One at a time, candidates from 13 crystals that contain iron are calculated with PBE in SIESTA, until one shows a net spin moment per atom of 0.685 μB within 0.060 μB.

The candidates and their density of states near the Fermi level, as found in earlier calculations, are as follows.

| candidate | structure | DOS within 0.2 eV of the Fermi level (states/eV per atom) |
|---|---|---|
| FeIr3 | Cu3Au type | 1.118 |
| MnFe2 | Fmmm | 1.093 |
| NbFePb2O6 | P4/mmm | 0.235 |
| SrZrFe2O6 | P4/mmm | 0.520 |
| CsFeMoP2 | I-4m2 | 0.899 |
| MnFeNiCu | Pmmm | 0.908 |
| Fe3Co | Cu3Au type | 1.218 |
| LaFeSe3 | cubic perovskite | 0.948 |
| Fe2Pt | CdI2 type | 1.034 |
| MnFe2 | CdI2 type | 1.203 |
| FeCo3 | P-6m2 | 0.977 |
| LiScFe2O4 | P4/mmm | 0.409 |
| FeCu3 | P4/mmm | 0.597 |

Among crystals that contain iron, a higher density of states near the Fermi level has mostly gone with a larger net spin moment per atom in earlier results, and the search uses this as a guide.

For the first candidate, FeCo3, the result is 1.855 μB.

Too high, so LiScFe2O4 is tried next, with a lower density of states near the Fermi level of 0.409 states/eV per atom. Its result is 0.739 μB.

Since the value is within the tolerance, this crystal is the answer, and no further crystals need to be checked.